### Tuning the density of ScRu (CsCl type) by strain along [001] under uniaxial stress

At which strain along [001] under uniaxial stress does ScRu (CsCl type) have a density of 7.380 g/cm³, within 0.007 g/cm³? To be answered by MACE-MPA-0 calculations in MACE 0.3.16. Runs are available only at -3.6, -2.4, -1.2 and 0 %.

The first calculation, at 0 %, gives 7.284 g/cm³.
Value so far is too low. Since stretching a crystal usually lowers its density, the next setting is −1.2 %, which gives 7.331 g/cm³.
A line through the last two results gives about −2.5 %. Nearest setting is −2.4 %, result 7.379 g/cm³.
The result is close enough to 7.380 g/cm³. Search ends.